Using PBEsol in Quantum ESPRESSO, we calculate the ionisation energy of one candidate after another from 11 films that contain zinc until one comes within 0.04 eV of 6.15 eV.

The table below lists the band gap of each candidate, taken from earlier calculations.

| candidate | crystal structure | film | band gap (eV) |
|---|---|---|---|
| MgZn3O4(11-20) | P3m1 | 4.9 Å | 1.907 |
| Mg2ZnSnO4(110) | I4mm | 10.9 Å | 1.706 |
| ScZnInO4(11-20) | R3m | 6.8 Å | 1.865 |
| ZnCdHgTe3(010) | Imm2 | 9.0 Å | 1.119 |
| ZnTe(11-20) | wurtzite | 8.5 Å | 2.129 |
| MgZnPI(11-20) | P3m1 | 8.5 Å | 1.579 |
| Zn3BeSeS3(11-20) | R3m | 5.6 Å | 2.166 |
| ZnHgSeS(11-20) | R3m | 16.3 Å | 0.737 |
| MgZn3S4(100) | Pmn2_1 | 9.6 Å | 2.725 |
| ZnS(110) | zinc blende | 15.1 Å | 2.280 |
| Zn2NCl(010) | Pna2_1 | 3.6 Å | 1.945 |

The choice is guided by earlier results for films that contain zinc, in which those with a larger band gap mostly have a higher ionisation energy as well.

The first candidate is Zn3BeSeS3(11-20), whose ionisation energy comes out as 6.03 eV.

The result is below the target. We therefore move to a larger band gap and take ZnS(110) (2.280 eV), which gives 6.04 eV.

That is too low, so the next candidate is a crystal with a larger band gap: MgZn3S4(100), whose band gap is 2.725 eV. It gives 6.13 eV.

So MgZn3S4(100) is the crystal sought, with a value of 6.13 eV against 6.15 eV, found after three runs in all.